Finding the biaxial strain in the (0001) plane at which Si3N4 (P31c) reaches a target in-plane stress

For Si3N4 (P31c), which biaxial strain in the (0001) plane brings the in-plane stress to 4.89 GPa? We accept a result within 0.50 GPa. Calculations are done with PET-MAD-S 1.6, using UPET. The setting is limited to a fixed set. It can take -1, -0.5, +0.5 and +1 %, and nothing in between.

We start at +0.5 %. The result is 2.35 GPa. The value so far is too low. Since more stretching needs more tensile stress, the next setting is +1 %. It gives 4.66 GPa. That is close enough to 4.89 GPa. We stop here.